## Search over biaxial strain in the (0001) plane for a target minimum direct gap in WMo3S8 (P-6m2)

Calculations with LDA in FLEUR were run to find the biaxial strain in the (0001) plane that brought the minimum direct gap of WMo3S8 (P-6m2) to 1.696 eV within 0.020 eV. Before these calculations, all structures were relaxed with PBE+D3(BJ). Only the settings -1, 0, +1 and +2 % were available for runs.

At 0 %, the initial run yielded 1.584 eV. Too low. A further run at +1 % was made to establish the direction and returned 1.470 eV. The last two runs, joined by a straight line, indicated about -1.0 %. At -1 %, the closest available, the result was 1.706 eV. That value lay within the tolerance, and the search was closed.